Here we have 15 crystals that contain carbon, and we want the one whose electron mean free path at 300 K is 3.5 nm, give or take 0.6 nm. The electron mean free path at 300 K of each candidate gets calculated with r2SCAN in the unnamed plane-wave code, one after the other. Here is the Drude plasma energy for every candidate, taken from earlier calculations:

| candidate | Drude plasma energy (eV) |
|---|---|
| WMoC2 (Pmm2) | 3.6 |
| ZrTiC2 (R-3m) | 3.5 |
| TiVCN (P3m1) | 3.0 |
| Zr3C2 (R-3m) | 3.2 |
| Ti2C (R-3m) | 3.8 |
| TiTaNbC3 (Imm2) | 6.4 |
| TaNbCN (Pmm2) | 4.6 |
| ZrTaC2 (P4/mmm) | 6.5 |
| Ta3CN2 (Amm2) | 3.7 |
| ZrHfCN (P3m1) | 4.5 |
| TaNbCN (R3m) | 7.0 |
| Hf2C (R-3m) | 4.2 |
| TiTaCN (R3m) | 6.8 |
| ZrTi2C3 (Immm) | 3.5 |
| Nb2SiC (P-6m2) | 3.1 |

Going by earlier results for crystals that contain carbon, those whose Drude plasma energy is higher mostly have an electron mean free path at 300 K that is shorter. That steers the next pick.

The search opens with TaNbCN (Pmm2), with an electron mean free path at 300 K of 4.2 nm.

The value is too high. A crystal with a higher Drude plasma energy is taken next, TiTaNbC3 (6.4 eV), and gives 5.1 nm.

Here the rule of thumb fails, since TiTaNbC3 ends up further from the target, so something besides the Drude plasma energy plays a part. To lower the result, the next crystal has a higher Drude plasma energy: TiTaCN, at 6.8 eV. Its calculation gives 4.8 nm.

The result exceeds the target, and the search turns to a higher Drude plasma energy. The choice is TaNbCN (R3m), at 7.0 eV, which yields 3.2 nm.

That matches 3.5 nm, so the search ends here after four runs.